**Finding the biaxial strain in the (001) plane that gives SrCaCd4Bi4 (P2/m) a chosen mean nearest-neighbour distance**

At what biaxial strain in the (001) plane does the mean nearest-neighbour distance of SrCaCd4Bi4 (P2/m) reach 3.012 Å, within 0.002 Å? Calculations with PET-MAD-S 1.6 in UPET 0.3.1 answer this. Calculations can be done for -3, -1.5, 0, +1.5 and +3 % and for no other setting.

We start at -1.5 % and get 3.024 Å. The result is too high, and stretching a crystal usually moves its atoms apart. So -3 % is the next setting. It yields 3.012 Å. At -3 % we have 3.012 Å, close enough to 3.012 Å. The search ends after two runs.